The pressure at which YCd3 (Fm-3m) reaches the wanted change in volume per atom

For YCd3 (Fm-3m), we want a change in volume per atom of -2.717 % (within 0.200 %) and ask which pressure gives it. Calculations with r2SCAN in VASP 6.6.1 were used to find out. Our choice was restricted to the settings we could actually run, which were 1, 2, 3 and 4 GPa.

The run at 4 GPa comes out at -5.162 %.

The value from the first run, at the extreme setting, was too low. With only one direction left to go, we moved on to 3 GPa. This run gave -4.016 %.

The linear estimate from the last two runs is about 1.9 GPa. We used 2 GPa, the nearest available setting, which gives -2.783 %.

That is within the tolerance, so the search stops here.